Let us find the pressure at which MgZnCd2Te4 (Pm) reaches a band gap of 1.27 eV, to within 0.02 eV. We try settings one at a time, calculating each with VASP 6.6.1 at the PBEsol level. Only the settings 0, 1.5, 3, 4.5 and 6 GPa are open to us, so we work with these.

We start at 4.5 GPa. The result is 1.21 eV. Too low so far. To see which way the value moves, we make a second run at 3 GPa, which gives 1.14 eV. A linear estimate from the last two runs puts the target at roughly 5.8 GPa. The nearest setting we can use is 6 GPa, which gives 1.27 eV. That is close enough. The setting 6 GPa gives 1.27 eV, and the target of 1.27 eV is met after three runs.